Calculations with PET-OMat-S in UPET were used to determine the biaxial strain in the (0001) plane at which YSc6N7 (R-3m) attains a mean nearest-neighbour distance of 2.274 Å, within 0.001 Å. Within this study, runs can be made at -1.5, -1, -0.5 and 0 % and at no other setting.

At -1 %, the initial calculation yields 2.268 Å.

At this stage the result was too low. It is known that stretching a crystal usually moves its atoms apart, so 0 % was chosen next, giving 2.281 Å.

From a straight line through the two most recent points, the target lies at roughly -0.54 %. At -0.5 %, the closest setting available, we obtain 2.274 Å.

Since this result is within the tolerance, no further runs were needed. In total, the search took three runs.